### Pressure needed for a chosen minimum direct gap in BaSrZr2O6 (Fm-3m)

I want the pressure at which the minimum direct gap of BaSrZr2O6 (Fm-3m) reaches 3.308 eV, within 0.008 eV. I calculate it with PBEsol in VASP. The available settings are 0, 4, 8 and 16 GPa, and nothing in between.

The first run, at 0 GPa, gives 3.221 eV. I started at one end of the available settings and the value was too low. Every remaining setting lies on one side. With 8 GPa the value is 3.310 eV. This is close enough to 3.308 eV. The search ends after two runs.